Finding the pressure that gives Al2GaInN4 (I-4) a chosen change in volume per atom

This section looks for the pressure that gives Al2GaInN4 (I-4) a change in volume per atom of −2.13 %, allowing a tolerance of 0.30 %. The calculations were carried out with PBE+D3 in CP2K. The calculations were limited to the settings 2.5, 5, 7.5 and 10 GPa. Any answer therefore refers to one of these values rather than to a point in between.

A first run was made at 7.5 GPa, and the result is −3.91 %. This is too low. One result is not enough to tell which way to move, so a second run was done at 5 GPa, and it gives −2.70 %.

Since the last step did not go far enough, the next run was at 2.5 GPa, further on. The result is −1.39 %. The search found no setting within the tolerance. The results for 2.5 GPa and 5 GPa, which are neighbours, lie on either side of the target of −2.13 %. Of these, 5 GPa is closer, with −2.70 %. By linear interpolation, the target would be reached at about 3.9 GPa.